Which biaxial strain in the (0001) plane gives ZnGeO3 (R-3) a mean nearest-neighbour distance of 1.907 Å, within 0.002 Å? Calculations with r2SCAN, carried out in the unnamed code, settle this. No settings other than -2.4, -1.2, 0, +1.2 and +2.4 % can be run.

A first run at 0 % gives 1.896 Å.
Because stretching a crystal usually moves its atoms apart, the search can respond to a value that is too low in a definite way. It continues with +2.4 %. That run gives 1.920 Å.
A linear estimate from the last two results points to about +1.1 %. The closest setting that can be used is +1.2 %. It yields 1.908 Å.
This result is within the tolerance. No further run is needed.